We want to find the pressure at which the minimum optical phonon frequency of CaMg2Sb2 (P-3m1) reaches 79.9 cm⁻¹, within 0.9 cm⁻¹. We answer this with calculations using PET-OMAD-S in UPET. Only the following settings are possible for the runs: 0, 2, 4, 6 and 8 GPa.

At 0 GPa, the first run gives 77.2 cm⁻¹.

The search started at one end of the range, and the result was too low. That leaves only the settings on one side. I chose 4 GPa for the next run. The result was 86.1 cm⁻¹.

Fitting a straight line to the last two runs, we expect the target at about 1.2 GPa. We run at 2 GPa, as close as we can get. The result is 81.8 cm⁻¹.

0 GPa and 2 GPa are neighbouring settings. Their results enclose the target of 79.9 cm⁻¹. Still, both miss the tolerance. The nearer result is for 2 GPa, at 81.8 cm⁻¹. A straight line between them meets the target at about 1.2 GPa.

Table of all runs, in the order they were carried out:

| pressure (GPa) | min. optical phonon at Γ (cm⁻¹) |
|---|---|
| 0 | 77.2 |
| 4 | 86.1 |
| 2 | 81.8 |